# Selection of crystals of space group I4/mmm by elastic constant C11

The target is an elastic constant C11 of 111.7 GPa, with a tolerance of 20.0 GPa. The candidates are 11 crystals of space group I4/mmm. The elastic constant C11 comes from PBE calculations in GPAW, one crystal at a time. Below is the mean nearest-neighbour distance for every candidate. These values were calculated earlier.

```
candidate,mean nearest-neighbour distance (Å)
VAl3,2.67
NbW2,2.77
Zr3TiH8,2.00
Na,3.64
LiAl3,2.85
Sr4As2O,2.76
Ga,2.98
Nb2Mo,2.78
Ca,3.80
CsRb3H2Br2,3.38
WMo2,2.74
```

Earlier data on crystals of space group I4/mmm link the mean nearest-neighbour distance to the elastic constant C11. A larger mean nearest-neighbour distance there mostly means a lower elastic constant C11. This directs the search.

NbW2 is calculated first. It gives 440.2 GPa. This is too high. A crystal with a larger mean nearest-neighbour distance is next: Na, with 3.64 Å. It gives 8.7 GPa. A straight line through the last two results puts the target at a mean nearest-neighbour distance of about 3.43 Å. Of the candidates left, CsRb3H2Br2 comes nearest, with 3.38 Å. It gives 25.4 GPa. Too low. Ga is chosen next for its smaller mean nearest-neighbour distance of 2.98 Å. The result is 61.0 GPa. Below the target. The search turns to LiAl3, whose mean nearest-neighbour distance is 2.85 Å, a smaller value. Its result is 122.0 GPa. This crystal is the one sought. The search ends.